Which of 11 crystals that contain aluminium has a shear modulus of 122.8 GPa, within 4.0 GPa? The shear modulus was calculated with rev-vdW-DF2 in VASP, one candidate at a time. Below, each candidate is listed with its formation energy as found in earlier calculations.

```
candidate	structure	formation energy (eV/atom)
AlBAsN	R3m	-0.64
AlInTe2	P-6m2	-0.32
AlSiPS	P3m1	-0.58
Al5BN6	P-62m	-1.03
AlGePS	P3m1	-0.52
AlBAsN	Amm2	-0.55
AlN	wurtzite	-1.60
AlGaSbAs	Pmm2	-0.24
AlGaIn2Te4	P3m1	-0.31
Al2TeSe	P6_3mc	-0.53
AlSnPS	P3m1	-0.44
```

Earlier results for crystals that contain aluminium show that those with a higher formation energy mostly have a lower shear modulus. This guides the choice of the next candidate. First in line is AlInTe2. Its shear modulus is 13.6 GPa. That is too low, so a crystal with a lower formation energy comes next: AlN, with a formation energy of -1.60 eV/atom. It gives 122.6 GPa. The search is finished: this is the crystal that was sought, found after two runs.